Looking for the biaxial strain in the (0001) plane that gives WC (WC type) the wanted maximum zone-centre phonon frequency without LO shift

Goal for WC (WC type): find the biaxial strain in the (0001) plane at which its maximum zone-centre phonon frequency without LO shift reaches 671 cm⁻¹, within 2 cm⁻¹. We calculate this with PBEsol in VASP. The available settings are limited to -4.5, -3, -1.5 and 0 %, and the answer must be sought among these.

First run at 0 %: 623 cm⁻¹.

Since the first run already used an extreme setting and its value was too low, the search can only move one way. −3 % is next and gives 655 cm⁻¹.

Going by a linear estimate, about −4.5 %. The nearest setting is −4.5 %, giving 670 cm⁻¹.

That is within the tolerance, so the search stops here after three runs.